**Screening of films with (010) faces that contain germanium for a target work function**

Which of 12 films with (010) faces that contain germanium has a work function of 4.0 eV within 0.1 eV? To answer this, the work function was calculated candidate by candidate using PBEsol in GPAW.

For each candidate, the mean nearest-neighbour distance is available from earlier calculations and is given in the following table.

```json
[
  {"candidate": "TiGe2(010)", "crystal structure": "Fddd", "film": "10.7 Å", "mean nearest-neighbour distance (Å)": 2.59},
  {"candidate": "Fe2SiGe(010)", "crystal structure": "Pmn2_1", "film": "16.5 Å", "mean nearest-neighbour distance (Å)": 2.34},
  {"candidate": "WSiGe(010)", "crystal structure": "Pmmn", "film": "16.0 Å", "mean nearest-neighbour distance (Å)": 2.61},
  {"candidate": "Si3GeC2(010)", "crystal structure": "Cc", "film": "15.2 Å", "mean nearest-neighbour distance (Å)": 1.96},
  {"candidate": "CoPtSiGe(010)", "crystal structure": "Pmc2_1", "film": "12.1 Å", "mean nearest-neighbour distance (Å)": 2.31},
  {"candidate": "Ti2Si3Ge(010)", "crystal structure": "P2/c", "film": "8.3 Å", "mean nearest-neighbour distance (Å)": 2.53},
  {"candidate": "TiSiGe(010)", "crystal structure": "P2_1/c", "film": "9.8 Å", "mean nearest-neighbour distance (Å)": 2.52},
  {"candidate": "SiGeP2(010)", "crystal structure": "Cm", "film": "8.6 Å", "mean nearest-neighbour distance (Å)": 2.31},
  {"candidate": "TaWSi3Ge(010)", "crystal structure": "Amm2", "film": "9.2 Å", "mean nearest-neighbour distance (Å)": 2.58},
  {"candidate": "Cu2GeSe3(010)", "crystal structure": "Imm2", "film": "11.7 Å", "mean nearest-neighbour distance (Å)": 2.34},
  {"candidate": "NiPdGe2(010)", "crystal structure": "P2_1/m", "film": "5.2 Å", "mean nearest-neighbour distance (Å)": 2.34},
  {"candidate": "Y2Al2SiGe(010)", "crystal structure": "Amm2", "film": "6.0 Å", "mean nearest-neighbour distance (Å)": 2.72}
]
```

Among films with (010) faces that contain germanium, a larger mean nearest-neighbour distance has mostly gone with a smaller work function in earlier results, and the selection was made accordingly.

The search starts with Y2Al2SiGe(010), which gives 3.5 eV.

The value lies below the target. TiSiGe(010), whose mean nearest-neighbour distance is smaller at 2.52 Å, was calculated next and gives 4.0 eV.

This crystal meets the criterion, and the search stops here.